Screening crystals of space group R3m for a target minimum direct gap

Goal: a minimum direct gap of 3.825 eV, within 0.090 eV, among 10 crystals of space group R3m. Method PBE, program CP2K, one crystal per run. Earlier calculations give the following formation energy for the candidates.

\begin{tabular}{lr}
\hline
candidate & formation energy (eV/atom) \\
\hline
LiBiTe2 & -0.4011 \\
ScAl2InN4 & -0.8891 \\
Cd5Se2S3 & -0.6756 \\
Si6GeSn & 0.0919 \\
Cd5Te3Se2 & -0.5048 \\
ScBN2 & -0.7026 \\
Al5Sb3As2 & -0.2565 \\
B5P4N & -0.3045 \\
MgGaInO4 & -1.9169 \\
SrZrO3 & -3.2481 \\
\hline
\end{tabular}

Guide for the search: in earlier results for crystals of space group R3m, minimum direct gap mostly falls as formation energy rises, a higher formation energy going with a smaller minimum direct gap. First candidate: LiBiTe2. Minimum direct gap: 1.117 eV. Below target, so lower formation energy next: MgGaInO4, formation energy -1.9169 eV/atom, gives 1.911 eV. This is too low, so the next candidate has a lower formation energy: SrZrO3, with -3.2481 eV/atom. It gives 3.857 eV. This is the crystal sought. Search closed.